**The band gap of crystals that contain gallium and the selection of a candidate**

Which of 10 crystals that contain gallium has a band gap of 0.45 eV, within 0.05 eV, is settled here by calculating the candidates one after another with PBE in GPAW. Structural relaxation had already been done with PBEsol, and the calculations use those structures.

The following table gives the known mean atomic mass of every candidate.

| candidate | structure | mean atomic mass (u) |
|---|---|---|
| Al6GaInN8 | C2/m | 28.7 |
| AlGa2In3As6 | C222 | 80.0 |
| AlGa4Sb5 | I-4 | 91.5 |
| GaBSb2 | P3m1 | 81.0 |
| TiGaAgPd | F-43m | 83.0 |
| AlGa3S6 | R3 | 42.9 |
| Ga6Sb2AsP3 | P1 | 69.1 |
| AlGaSbAs | Pm | 73.3 |
| Ga3Co | P4_2/mnm | 67.0 |
| GaInS3 | R32 | 56.1 |

The choice of the next candidate draws on earlier results for crystals that contain gallium: there, a higher mean atomic mass mostly accompanies a smaller band gap.

With TiGaAgPd as the first candidate, the result is 0.00 eV. With the value too low, AlGaSbAs follows, having a lower mean atomic mass of 73.3 u. It gives 0.24 eV. According to a linear estimate from the last two results, the target lies at a mean atomic mass of about 64.8 u. Among those left, Ga3Co is nearest (67.0 u) and gives 0.00 eV. Moving away from the target, the result for Ga3Co runs against the rule of thumb, and mean atomic mass evidently is not all that counts. The search goes on. To bring the value up, the next candidate is GaInS3, whose mean atomic mass is lower at 56.1 u. The result is 0.47 eV. With this result inside the tolerance, the search among crystals ends after four runs.